**A search over crystals of space group Immm that contain molybdenum for a given density of states near the Fermi level**

We want to find, among 10 crystals of space group Immm that contain molybdenum, one with a density of states near the Fermi level of 0.685 states/eV per atom, give or take 0.010 states/eV per atom. I calculate the density of states near the Fermi level with r2SCAN in VASP for one candidate after the other. From earlier calculations, the volume per atom of each candidate is already known. Here they are:

| candidate | volume per atom (Å³) |
|---|---|
| Co2MoB4 | 8.1 |
| Ag2Mo | 16.6 |
| Zr4MoN5 | 11.7 |
| NbMo3SiC3 | 11.9 |
| W2Mo | 16.2 |
| Ti2MoN3 | 9.7 |
| Fe2MoB4 | 8.3 |
| Pt2Mo | 15.1 |
| ZrMo2N3 | 10.9 |
| AlMo3 | 15.4 |

Among crystals of space group Immm that contain molybdenum, a larger volume per atom has mostly gone with a higher density of states near the Fermi level in earlier results. That helped decide which candidate to try.

Starting with NbMo3SiC3, the result was 0.653 states/eV per atom. The result lies below the target. The next candidate was Pt2Mo, with a larger volume per atom of 15.1 Å³, and it gave 0.594 states/eV per atom. Against the rule of thumb, Pt2Mo took the result further from the target. So the volume per atom is only part of the picture, and the search continues. Since the result is below the target, I moved to a larger volume per atom and took Ag2Mo (16.6 Å³), which gave 0.691 states/eV per atom. Since that is close enough to 0.685 states/eV per atom, this crystal is the one the search was meant to find, and the search ends after three runs.